Ge2NF (Aem2): matching a target band gap by varying the pressure

We searched for the pressure that gave Ge2NF (Aem2) a band gap of 0.90 eV, within 0.02 eV. The calculations used GLLB-SC in GPAW 26.7.0. The geometries came from an earlier relaxation with rev-vdW-DF2. We could run the calculations at 0, 1.5, 3 and 4.5 GPa and at no other settings.

First we tried 0 GPa. That gave 1.25 eV.

The first run sat at the edge of the available settings, and its value came out too high. That left one side to search. 3 GPa came next and gave 0.98 eV.

From the last two runs, a straight line gave about 3.9 GPa. We took 4.5 GPa, the closest available. It gave 0.91 eV.

That met the tolerance. The search was over after three runs.